## The biaxial strain in the (001) plane at which ZrTi4N5 (Immm) reaches a given volume per atom

The task here is to find the biaxial strain in the (001) plane at which the volume per atom of ZrTi4N5 (Immm) comes to 10.172 Å³, within 0.030 Å³. We answer it by calculation with r2SCAN in VASP. We are restricted to the settings -1, 0, +1 and +2 %, since these are the only ones for which calculations can be run.

At +1 %, the starting point, the result is 10.233 Å³. The value so far is too high. Since stretching a crystal usually gives it more volume, the next setting lies on the side that corrects this, and it is −1 %. It gives 9.958 Å³. With the target between the values at −1 % and +1 %, the next step is 0 %, lying between these two. It yields 10.093 Å³. The search ends without a setting that meets the tolerance. The neighbouring settings 0 % and +1 % give results on either side of 10.172 Å³, and of these +1 % comes closest, with 10.233 Å³. Interpolating linearly between them places the target at about +0.6 %.